Searching crystals that contain gallium for a wanted band gap

The question was which of these 10 crystals that contain gallium has a band gap of 1.331 eV, give or take 0.100 eV. I ran the candidates one by one with r2SCAN+D3(BJ) in GPAW 26.7.0.

The table lists the mean nearest-neighbour distance of every candidate. These values come from earlier calculations.

| candidate | mean nearest-neighbour distance (Å) |
|---|---|
| Al5GaAs3P3 (Pmm2) | 2.392 |
| Ga2BiAs (P-4m2) | 2.551 |
| Ga2HgTe4 (I-4) | 2.654 |
| GaSe (zinc blende) | 2.628 |
| Al2GaInN4 (P-42m) | 1.941 |
| Ga3AlN4 (P3m1) | 1.929 |
| GaInAsP (R3m) | 2.465 |
| GaS (P-6m2) | 2.336 |
| Al2Ga2Se3S (P3m1) | 2.421 |
| GaIn3S4 (Pm) | 2.444 |

The choice follows a trend seen for crystals that contain gallium: where the mean nearest-neighbour distance is larger, the band gap is mostly smaller.

The first candidate was GaSe. Its band gap came out at 0.000 eV. The result was below the target. So I went to a smaller mean nearest-neighbour distance and chose GaS (2.336 Å). That gave 1.931 eV. A linear estimate from the last two results points to a mean nearest-neighbour distance near 2.427 Å. The closest remaining candidate is Al2Ga2Se3S (2.421 Å). The result was 1.361 eV. That matches 1.331 eV within the tolerance. This is the one. It took three runs.